### A target band gap among crystals of space group C2/m

We have 10 crystals of space group C2/m. We want one with a band gap of 9.51 eV, give or take 0.30 eV. Each candidate is calculated in turn with GLLB-SC in GPAW 26.7.0. The atomic positions and cells had already been relaxed with PBEsol.

Each candidate's mean atomic mass is known in advance, as follows:

| candidate | mean atomic mass (u) |
|---|---|
| HfTi3O8 | 37.51 |
| TaAlO4 | 45.32 |
| Mg2P2O7 | 20.23 |
| Zn3Sb2S2Cl8 | 52.49 |
| Pb4Te2SeS | 149.38 |
| Ru3OsP8 | 61.77 |
| Pb3Te2Se | 159.30 |
| Al2O3 | 20.39 |
| Pb6Te2SeS3 | 139.46 |
| NaTlSb2Se4 | 98.35 |

We know something from earlier results. In crystals of space group C2/m, the band gap is mostly smaller when the mean atomic mass is higher. The search uses this.

1. Starting with TaAlO4, we obtain 6.70 eV.
2. We are below the target. We pick a crystal with a lower mean atomic mass. That is Al2O3, with 20.39 u, and it gives 8.03 eV.
3. The result is too low. Mg2P2O7 has a lower mean atomic mass, namely 20.23 u. It comes out at 9.45 eV.

That crystal meets the target of 9.51 eV. The search ends after three runs.